Locating a target minimum direct gap among crystals that contain beryllium

Among 12 crystals that contain beryllium, one with a minimum direct gap of 2.86 eV to within 0.09 eV is sought. Each candidate in turn is calculated with PBEsol in VASP 6.6.1.

The mean atomic mass of each candidate is already known and is listed below.

| candidate | structure | mean atomic mass (u) |
|---|---|---|
| Zn3BeSeS3 | R3m | 47.5 |
| BeTe3 | P-42_1m | 98.0 |
| Na2BeO2 | I4/mmm | 17.4 |
| ZnBeS2 | P-4m2 | 34.6 |
| BeCu2SiSeS3 | Cm | 42.4 |
| Be3HgSe2S2 | Pmm2 | 56.2 |
| BeAgN | P2_1/c | 43.6 |
| Li2BeSiO4 | C222_1 | 14.4 |
| CaBeSeS | P3m1 | 40.0 |
| Be2Cd4Te5Se | Pmm2 | 98.7 |
| Zn2BeSe2S | Imm2 | 55.0 |
| BeHgS2 | R3m | 68.4 |

Previous results for crystals that contain beryllium show mean atomic mass and minimum direct gap mostly moving in opposite directions, those with a higher mean atomic mass having a smaller minimum direct gap. This guides the selection.

The search starts with CaBeSeS, which gives 1.70 eV. The value falls short of the target, so the search moves to a lower mean atomic mass, taking Na2BeO2 (17.4 u). Its result is 2.51 eV. Since the value is too low, Li2BeSiO4 is chosen next for its lower mean atomic mass of 14.4 u. It yields 5.65 eV. Taken together, the results and the rule that guided the search place the wanted crystal at a mean atomic mass between 14.4 u and 17.4 u. None of the candidates not yet computed falls in this interval, so the search ends without a match. The closest result is that of Na2BeO2, at 2.51 eV.